# Searching over share of Te replaced by Se for a target mean nearest-neighbour distance in MoTe2 (P6_3/mmc)

Here we search for one setting. What share of Te replaced by Se brings the mean nearest-neighbour distance of MoTe2 (P6_3/mmc) to 2.648 Å? We accept any result within 0.010 Å. The runs use Quantum ESPRESSO 7.5 with rev-vdW-DF2. We can only run the calculation at a fixed set of settings. These are 0, 25, 50, 75 and 100 %.

First try: 25 %. This gives 2.676 Å.

The value is above the target. With a single point we cannot yet see the direction. We try 0 %. The result is 2.739 Å.

The last step went the wrong way. So we go to the other side, to 50 %. It gives 2.612 Å.

Neither 25 % nor 50 % works. They are neighbouring settings, and the target of 2.648 Å lies between their results, but outside the tolerance of each. The best we can offer is 25 %, with 2.676 Å. A straight line between the two points crosses the target at about 36 %.

All runs are collected in the following table. They appear in the order in which they were done.

```
share replaced (%)	mean nearest-neighbour distance (Å)
25	2.676
0	2.739
50	2.612
```